**Finding the biaxial strain in the (001) plane at which Co2AsP (Pmc2_1) reaches a wanted density**

This search targets a density of 7.80 g/cm³ (within 0.01 g/cm³) for Co2AsP (Pmc2_1), varying the biaxial strain in the (001) plane. All runs use PBEsol in GPAW. Runs can be performed at -3.6, -2.4, -1.2 and 0 %, but not at any intermediate setting.

Starting at 0 %, we obtain 7.69 g/cm³.

Because stretching a crystal usually lowers its density, a value that is too low points toward -1.2 %. That run gives 7.80 g/cm³.

The result falls within the tolerance, and no further runs are needed.